Which of the 11 crystals of two elements reaches a minimum direct gap of 3.815 eV, within 0.200 eV, follows from calculations with LDA in SIESTA, run for one candidate at a time.

The following table gives the formation energy of each candidate from earlier calculations.

```
candidate,structure,formation energy (eV/atom)
CaCl2,fluorite,-2.9028
GaSe,R3m,-0.5670
AlTe,R-3m,-0.3356
SiC,zinc blende,-0.2725
BN,Fmm2,-1.7131
SnO2,Pbcn,-1.9178
SiSn,P-6m2,0.1306
HfO2,C2/m,-3.9246
SiGe7,Amm2,0.1068
AlP,wurtzite,-0.6019
ZrO2,fluorite,-4.0069
```

Earlier results for crystals of two elements show that those with a higher formation energy mostly have a smaller minimum direct gap. This guides the choice of candidates.

AlTe comes first and gives 1.435 eV. The result falls short of the target. The search moves to a lower formation energy and takes SnO2 (-1.9178 eV/atom), which gives 1.016 eV. SnO2 moves the result away from the target, which shows that the formation energy alone does not decide the outcome. Since the value lies below the target, the search picks ZrO2, whose formation energy of -4.0069 eV/atom is lower. It gives 3.730 eV. The crystal therefore fits the target, which ends the search.